Search over pressure for a target lattice parameter c of BaScIr6Si4 (P6/mmm)

Target: a lattice parameter c of 7.2513 Å (within 0.0040 Å) for BaScIr6Si4 (P6/mmm). The pressure is varied and each setting is calculated with PET-OMat-S in UPET. The answer is limited to the computed settings, which are 0, 3, 6 and 12 GPa.

First run: 0 GPa, giving 7.2841 Å.
The current result is too high, and pressure usually shortens the lattice parameters. The search therefore moves to 6 GPa. This gives 7.2372 Å.
The last two results, joined by a straight line, point to about 4.2 GPa. At 3 GPa, the nearest setting, the result is 7.2592 Å.
The target of 7.2513 Å lies between the results for 3 GPa and 6 GPa, which are neighbouring settings, but neither result is within the tolerance. The closest is 3 GPa, with 7.2592 Å. A straight line between the two results reaches the target at about 4.1 GPa.